## Using the strain along [1-100] under uniaxial stress to reach a given transverse strain for ZrW5N6 (P-31m)

At what strain along [1-100] under uniaxial stress does the transverse strain of ZrW5N6 (P-31m) reach -0.21 %, to within 0.03 %? We answer this with calculations using PBE in the unnamed plane-wave code. Calculations are possible at -1, -0.5, +0.5 and +1 %, but not at any setting in between.

Starting at -1 %, we obtain 0.30 %. The current value is too high, and a crystal that is stretched in one direction usually shrinks across it. This points towards +0.5 %, where the result is -0.14 %.

We are getting closer but have not yet reached the target. A run further on, at +1 %, gives -0.29 %. No available setting meets the target. The results for the neighbouring settings +0.5 % and +1 % bracket -0.21 %, yet both lie outside the tolerance. The best we can do is +0.5 %, which gives -0.14 %, and linear interpolation puts the target at roughly +0.73 %.